This search aims to identify, among 14 crystals of space group I-4m2 that contain arsenic, one whose formation energy equals -0.0980 eV/atom within 0.0200 eV/atom. The formation energy of each candidate is computed individually with LDA in VASP. The following table lists the candidates with their previously known mean atomic mass.

```
candidate   mean atomic mass (u)
Al2GaAs3                    58.1
LuScAs2O8                   41.5
In2CuAsTe2                 103.9
Al3Sb2As                    66.6
In3Sb2As                   110.5
Ga2InSb2As                  95.5
Ga3AsP2                     57.7
Al2InAsN2                   45.3
Al2InSb2As                  81.2
Al5SbAs2P2                  46.8
Ga3As2P                     65.0
AlIn6As7                    88.6
RbZn2AsSe                   74.0
Ga2InAs3                    79.8
```

Among crystals of space group I-4m2 that contain arsenic, earlier results indicate that a higher mean atomic mass mostly goes with a higher formation energy. The search uses this as a guide.

Beginning with In2CuAsTe2, the calculation yields a formation energy of -0.2116 eV/atom.

Since the value falls short of the target, the next candidate should have a higher mean atomic mass. The calculation for In3Sb2As, whose mean atomic mass is 110.5 u, gives -0.1061 eV/atom.

This lies within the tolerance, and the crystal is accordingly the one being looked for.